**Finding the pressure that gives LaScO3 (P3m1) a chosen electronic permittivity**

The question is which pressure gives LaScO3 (P3m1) an electronic permittivity of 5.147, with a tolerance of 0.007. Runs with PBEsol in VASP 6.6.1 settle it. Our calculations admit no settings other than 0, 3, 6 and 12 GPa.

At 0 GPa, the starting point, the calculation yields 5.080. With the first run at the outermost setting and its value too low, all remaining settings lie on a single side. The calculation therefore continues with 6 GPa, which yields 5.161. Since the target falls between the values at 0 GPa and 6 GPa, the next run goes to 3 GPa, which lies between them. We obtain 5.124. Both 3 GPa and 6 GPa, two adjacent settings, miss the tolerance, although their results enclose the target 5.147. The best available choice is 6 GPa, with 5.161. Linear interpolation between the two results gives about 4.9 GPa as the point where the target lies.